We search 12 crystals of space group I-4 for a Debye temperature of 166 K, within 20 K, calculating one candidate after another with r2SCAN in VASP.

For each candidate, the mean nearest-neighbour distance is already known from earlier calculations, as listed here.

| candidate | mean nearest-neighbour distance (Å) |
|---|---|
| Al2CuAgTe4 | 2.63 |
| AlCdAgHgTe4 | 2.71 |
| GaInCu2Se4 | 2.44 |
| Ga4SeC2S | 2.11 |
| Mg2SiSnAs4 | 2.46 |
| Al4SeC2S | 2.08 |
| GaInHgTe4 | 2.70 |
| BaSrAgSbO6 | 2.14 |
| BeSO4 | 1.49 |
| AlPO4 | 1.56 |
| Be2SiGeAs4 | 2.29 |
| Be2SiSnAs4 | 2.32 |

For crystals of space group I-4, earlier results point to a pattern: when the mean nearest-neighbour distance is larger, the Debye temperature is mostly lower. We choose candidates with that in mind. Starting with Mg2SiSnAs4, we get 301 K. Above the target, so a larger mean nearest-neighbour distance is next: AlCdAgHgTe4 with 2.71 Å. Result: 168 K. That matches the target 166 K within the tolerance, so this is the crystal we wanted.